In this part we want to find which of 12 films that contain tantalum has a density of states near the Fermi level of 0.29 states/eV per atom, within 0.02 states/eV per atom. The density of states near the Fermi level is calculated for one candidate at a time with r2SCAN in VASP 6.6.1.

For each candidate, the mean nearest-neighbour distance is known from previous calculations:

```
candidate       crystal structure                    film  mean nearest-neighbour distance (Å)
Ta2NbP3(10-10)              P-62m                   9.9 Å                                2.491
TaVB4(10-11)                    –  8 Å, Ta at the surface                                1.876
TaRu3(111)             Cu3Au type                   6.7 Å                                2.665
TaNbAsP(010)                 Imm2                   8.5 Å                                2.520
TaMoCN(11-20)               P-6m2                   4.4 Å                                2.070
TaW6(10-10)                   R-3                  10.3 Å                                2.666
TiTaRu2(110)               P4/mmm                   8.7 Å                                2.618
TaNbP2(010)                  Pmm2                   8.3 Å                                2.459
Ta2WMo2(010)                 Fmmm                   9.1 Å                                2.722
TaNbC(11-20)                 P3m1                   7.8 Å                                2.119
Ta2NbSi6(001)                C222                   6.6 Å                                2.600
TaNbCN(11-20)                P3m1                   7.4 Å                                2.131
```

Our choice was guided by earlier results for films that contain tantalum, where those with a larger mean nearest-neighbour distance mostly also have a higher density of states near the Fermi level.

1. First we calculated TaRu3(111): 1.13 states/eV per atom.
2. This is higher than we want, so we went to TaVB4(10-11), whose mean nearest-neighbour distance of 1.876 Å is smaller. We get 0.28 states/eV per atom.

This crystal fits the target of 0.29 states/eV per atom, and the search ends after two runs.